I sought the biaxial strain in the (001) plane at which the volume per atom of Nb3Ag2TeS6 (Amm2) comes to 20.093 Å³ with a tolerance of 0.080 Å³, running r2SCAN calculations in VASP at several settings. Calculations are available only at the following settings: -3, -1.5, 0, +1.5 and +3 %.

The run at -1.5 %, with which I began, gives 19.309 Å³.
The value so far is too low. Since stretching a crystal usually gives it more volume, I move to +1.5 %, which gives 20.138 Å³.
That is close enough to 20.093 Å³, and the search is complete.